One candidate at a time, RPBE calculations in SIESTA give the electron affinity of 10 films that contain oxygen, until one reaches 5.753 eV within 0.060 eV.

Earlier calculations provide the band gap for the candidates as follows.

```
candidate        crystal structure                    film  band gap (eV)
SiGeO4(110)                 I4_1md                   8.6 Å            2.4
SnO2(001)                        –  8 Å, Sn at the surface            0.4
Zr3Hf3S4O8(001)                  –   8 Å, S at the surface            2.1
SiO2(100)                   rutile                   6.3 Å            4.4
GeO2(0001)                  P3_221                   9.6 Å            3.2
TiO2(110)                   rutile                  13.1 Å            2.1
ZnP2O6(001)                   C2/c                   9.5 Å            2.6
In2O3(10-11)                  R-3c                   9.2 Å            0.7
ZrSiO4(110)               I4_1/amd                   7.0 Å            4.0
Ta2O5(010)                    Cmmm                  19.7 Å            0.9
```

Among films that contain oxygen, a larger band gap mostly goes with a smaller electron affinity, according to earlier results. This guides the choice of candidates.

For Zr3Hf3S4O8(001), the first candidate, the result is 4.676 eV. With the value too low, SnO2(001) follows, with a smaller band gap of 0.4 eV. It yields 5.796 eV. This crystal is the one that was looked for, and the search ends after two runs.